Matching a target volume per atom in Ta3W2C5 (R-3m) through the pressure

At what pressure does Ta3W2C5 (R-3m) get a volume per atom of 10.57 Å³, within 0.01 Å³? Calculations with PBEsol in VASP 6.6.1 answer that. Runs were only possible at 0, 2, 4 and 6 GPa, so the answer is limited to those points.

A first run at 0 GPa yields 10.68 Å³. Here the physics helps: pressure lowers the volume per atom. With the current value too high, the search moves to 4 GPa, giving 10.57 Å³. That is within tolerance of the target, so the search stops here.